# A crystal with the wanted minimum direct gap among crystals of two elements

This entry follows a search through 11 crystals of two elements for a minimum direct gap of 1.9 eV, within 0.1 eV. Each candidate is calculated in turn with r2SCAN+D3(BJ), using GPAW 26.7.0. All geometries were relaxed with r2SCAN first, and the values here were calculated on those. The mean atomic mass is already known for every candidate and is listed below.

```
candidate        mean atomic mass (u)
AlAs (wurtzite)                    51
AlN (rock salt)                    20
AlSb (wurtzite)                    74
ZnSe (wurtzite)                    72
GaN (P4_2/mnm)                     42
CdSe (wurtzite)                    96
SnO2 (I-42d)                       50
AlSb (P4_2/mnm)                    74
Ag2O (Pn-3m)                       77
AlP (wurtzite)                     29
Ga2Te3 (Imm2)                     104
```

Earlier results for crystals of two elements show that those with a higher mean atomic mass mostly have a smaller minimum direct gap. This helps decide which candidate to try next. First up is SnO2. Its minimum direct gap comes out at 3.0 eV. Too high. We move to a higher mean atomic mass and try ZnSe (72 u), which gives 1.9 eV. This crystal is the one we were after, and the search ends.